For Al4GaSb5 (Imm2), we look for the share of Al replaced by In that gives an estimated Vickers hardness of 3.41 GPa, accepting a deviation of 0.03 GPa. The runs are done with UPET at the PET-OMAD-S level. No settings other than 25, 50, 75 and 100 % can be used for a run.

Run 1 is made at 100 %. Result: 3.08 GPa. We started at the edge of the range of settings, and the value obtained there falls short of the target. This leaves only one side open. The second step therefore takes 50 %, and the calculation returns 3.51 GPa. Since the results at 50 % and 100 % bracket the target, the next run is at 75 %, in between. Result: 3.43 GPa. This lies within the tolerance around the target of 3.41 GPa, so the search ends after three runs.